Among 11 crystals that contain manganese, a crystal is sought whose maximum zone-centre phonon frequency without LO shift is 182.45 cm⁻¹ ± 10.00 cm⁻¹. Candidates are calculated one by one with MACE-MPA-0 in MACE. Known mean nearest-neighbour distance of the candidates (earlier calculations):

| candidate | structure | mean nearest-neighbour distance (Å) |
|---|---|---|
| MnNiSb | half-Heusler | 2.56 |
| MnCoAuGe | F-43m | 2.67 |
| MnB2 | P6/mmm | 1.88 |
| MnFe2Co2Ni | P4/mmm | 2.47 |
| Ti2MnAl2FePt2 | P-4m2 | 2.61 |
| V2MnCoP2 | R3m | 2.32 |
| Mn2CoSnO6 | R3 | 2.00 |
| MnFeCo2Ni4 | Pmm2 | 2.49 |
| MnCoSeC | Pmn2_1 | 2.02 |
| MnCdCoSi | P4mm | 2.50 |
| Mn2PCl | P-6m2 | 2.46 |

Earlier results for crystals that contain manganese show that those with a larger mean nearest-neighbour distance mostly have a lower maximum zone-centre phonon frequency without LO shift. This guides the choice of the next candidate.

The first candidate is MnCdCoSi, with a maximum zone-centre phonon frequency without LO shift of 298.03 cm⁻¹.

Too high. Next: MnCoAuGe, with a larger mean nearest-neighbour distance (2.67 Å). Result: 181.34 cm⁻¹.

The tolerance is met, and this crystal is the one looked for. The search took two runs.